The target is a volume per atom of 12.416 Å³ for AlIn3Cu4O8 (P2/m), with a tolerance of 0.020 Å³. Runs with r2SCAN in VASP are made at different values of the pressure until it is met. Runs can be carried out at 0, 2, 4 and 6 GPa, and at no other setting.

The search begins at 0 GPa, which yields 12.763 Å³. Because pressure lowers the volume per atom, the search can respond to a value that is too high in a definite way. It continues with 2 GPa. That run gives 12.587 Å³. Fitting a straight line through the last two runs suggests about 3.9 GPa. At 4 GPa, the nearest available setting, the value is 12.423 Å³. This meets the target of 12.416 Å³ within the tolerance. Three runs were needed in total.

The table below lists all runs described above. They appear in the order in which they were made.

```
pressure (GPa)	volume per atom (Å³)
0	12.763
2	12.587
4	12.423
```